We looked for a crystal among 11 crystals that contain sodium whose effective electron mass is 0.426 mₑ, within 0.010 mₑ, calculating one candidate at a time using PBEsol in VASP.

The minimum direct gap of each candidate is known from earlier calculations and listed below.

| candidate | minimum direct gap (eV) |
|---|---|
| CsNaCl2 (Cmcm) | 4.70 |
| NaLiB2F8 (Amm2) | 8.36 |
| NaBiSe2 (R-3m) | 1.22 |
| Na2MgSiO4 (C222_1) | 3.66 |
| NaLi2As (Heusler) | 1.61 |
| NaPdPSe4 (I4/mcm) | 1.15 |
| NaAs (P2_12_12_1) | 0.64 |
| KNa2As (Heusler) | 0.53 |
| Na2SnO3 (Cmcm) | 2.06 |
| NaLiGa2Se4 (C222_1) | 1.89 |
| Na2CdSiO4 (C222_1) | 2.53 |

Among crystals that contain sodium, a larger minimum direct gap has mostly gone with a larger effective electron mass in earlier results, and the search uses this.

1. First in line is NaLi2As. Its effective electron mass is 0.289 mₑ.
2. Since the value is too low, the next candidate should have a larger minimum direct gap. That is Na2MgSiO4, at 3.66 eV, and it yields 0.441 mₑ.
3. A straight-line estimate through the last two results lands at a minimum direct gap of about 3.46 eV. Since Na2CdSiO4, at 2.53 eV, is closest among the rest, it was run next and gave 0.427 mₑ.

That matches the target of 0.426 mₑ, and the search ends with this crystal.